## Finding a crystal with a set Fermi velocity among crystals of space group Cmmm

This brief looks among 13 crystals of space group Cmmm for one with a Fermi velocity of 8.022 ×10⁵ m/s, with a tolerance of 0.200 ×10⁵ m/s. Runs use LDA in VASP 6.6.1, one candidate at a time.

Known mean nearest-neighbour distances from earlier calculations, one per candidate:

```
candidate  mean nearest-neighbour distance (Å)
Ni2CuRh                                   2.50
FeCo                                      2.38
TaSi                                      2.57
CuIr                                      2.54
ZrTi2N                                    2.09
FeRu                                      2.50
CuRu                                      2.54
TaMo                                      2.72
AgMo                                      2.62
TiVSi2                                    2.49
NbMo                                      2.75
TiTaSi2                                   2.54
Ag3Pt                                     2.80
```

Among crystals of space group Cmmm, a larger mean nearest-neighbour distance has mostly gone with a higher Fermi velocity in earlier results. This guides which candidate I try next. Starting with CuRu, I obtain 3.709 ×10⁵ m/s. Too low. I pick Ag3Pt, with a larger mean nearest-neighbour distance of 2.80 Å, and get 8.040 ×10⁵ m/s. The result is close enough to 8.022 ×10⁵ m/s. I take this crystal as the answer.